Which of these 9 crystals of four elements has an effective electron mass of 0.297 mₑ, within 0.020 mₑ? We find out by running PBE in VASP 6.6.1 on one candidate at a time. We know the band gap of every candidate from earlier calculations. The table shows them.

| candidate | structure | band gap (eV) |
|---|---|---|
| KZr2BiO6 | C2/m | 3.019 |
| SiGe2Sn3N8 | Pm | 0.828 |
| Ga7InAs3P5 | Cm | 0.767 |
| Al3SbAs2O12 | C2 | 3.146 |
| Rb3KHg2O4 | Amm2 | 2.019 |
| Ga2Cd3GeO8 | Cm | 0.355 |
| LaMgAlO4 | I4mm | 2.198 |
| NaCuHgI4 | P222 | 0.851 |
| Sr2ZrSnO6 | Amm2 | 2.356 |

Earlier results for crystals of four elements show that those with a larger band gap mostly have a larger effective electron mass. We use that to pick which candidate to try.

We start with Al3SbAs2O12, and its effective electron mass comes out at 0.685 mₑ. Too high. We move to a smaller band gap and take LaMgAlO4, whose band gap is 2.198 eV. It gives 0.350 mₑ. A straight line through the last two results aims at a band gap near 2.048 eV. So we run Rb3KHg2O4, whose band gap of 2.019 eV is the closest left, and get 0.737 mₑ. With Rb3KHg2O4, we move further from the target instead of closer. So band gap doesn't decide everything, and we go on. Since we're above the target, we try NaCuHgI4, with its smaller band gap of 0.851 eV. It gives 0.295 mₑ. So this is the crystal we are looking for, and we stop after four runs.